## Screening crystals of space group R3m that contain phosphorus for a target Debye temperature

Here we search 13 crystals of space group R3m that contain phosphorus for a Debye temperature of 404.5 K, allowing 10.0 K either way. Every calculation is a PET-OMat-S run in UPET 0.3.1, made for one candidate before moving on.

For each candidate the mean nearest-neighbour distance has been calculated before, and the values are listed in the table.

```
candidate,mean nearest-neighbour distance (Å)
Ga4SbAsP2,2.44
In7As6P,2.66
Al4GaP5,2.38
B7Sb2As2P3,2.05
Al2Ga3As2P3,2.41
GaIn6As6P,2.62
Al4SbAs2P,2.47
Ga4InP5,2.40
Ga7Sb4P3,2.50
Al5As4P,2.45
Ga4SbAs2P,2.48
BaHfPCl,2.77
Al3GaInP5,2.40
```

Previous results for crystals of space group R3m that contain phosphorus suggest that a larger mean nearest-neighbour distance generally accompanies a lower Debye temperature. The choice of candidate is guided by this.

1. Take Ga4SbAs2P first. Its calculated Debye temperature is 304.4 K.
2. Since the value is too low, we choose Al4GaP5, with a smaller mean nearest-neighbour distance of 2.38 Å, and obtain 511.6 K.
3. From a linear estimate, a mean nearest-neighbour distance of about 2.43 Å should hit the target. Of the remaining crystals, Ga4SbAsP2 is closest at 2.44 Å, and its result is 319.3 K.
4. The straight line through the last pair of results reaches the target at a mean nearest-neighbour distance of about 2.41 Å. We therefore take Al2Ga3As2P3, whose mean nearest-neighbour distance is 2.41 Å, and find 401.1 K.

This crystal is therefore the one we wanted, found after four runs.